Which of 8 crystals of three elements has a band gap of 2.065 eV, within 0.080 eV? We calculate the band gap with LDA in Quantum ESPRESSO, one candidate at a time. Before these calculations, we relax the crystal structures with PBEsol.

Before any calculation, we have the mean atomic mass of every candidate, as follows.

| candidate | mean atomic mass (u) |
|---|---|
| CsKH2 (R-3m) | 43.51 |
| LiAlO2 (P4_12_12) | 16.48 |
| LaRu3Si2 (P6/mmm) | 83.05 |
| HfNiSi4 (R-3m) | 58.25 |
| Cd4HgSe5 (Cm) | 104.51 |
| Na3SbS4 (I-43m) | 39.87 |
| B2CS (R3m) | 16.42 |
| ScInN2 (I-42d) | 46.95 |

The choice of the next candidate follows a trend seen in earlier results for crystals of three elements: a higher mean atomic mass mostly comes with a smaller band gap.

For LaRu3Si2, our first candidate, the calculation yields 0.000 eV. Since the result falls short of the target, the next candidate has a lower mean atomic mass. We take CsKH2 (43.51 u) and find 2.107 eV. With this crystal the search reaches its goal. It takes two runs in all.